Search over pressure for a target elastic constant C33 of Ga2CdS4 (I-4)

Calculations with VASP at the PBEsol level are used to find the pressure at which Ga2CdS4 (I-4) has an elastic constant C33 of 72.3 GPa ± 1.0 GPa. Runs exist for 0, 1.5, 3 and 6 GPa only. Other settings are not covered.

Run 1: 0 GPa, result 58.6 GPa.

After the first run, at a boundary setting, the value fell short of the target. The search continues on the one remaining side with 3 GPa, which yields 72.0 GPa.

This value meets the target within the tolerance, and the search is finished after two runs.